The aim is to find the thickness of a hydrogen-capped film with (110) faces at which the minimum direct gap of SiC (zinc blende) reaches 4.08 eV, to within 0.04 eV. Calculations with PBE0@PBE in GPAW 26.7.0 are used for this. Before the calculations, the structures were relaxed using PBEsol. The choice of setting is confined to 6.2, 9.2, 12.3 and 15.4 Å.

Starting at 12.3 Å gives 3.40 eV. This lies below the target, and one point gives no direction. A second run at 6.2 Å returns 4.10 eV. The result is close enough to the target, and no further runs are needed.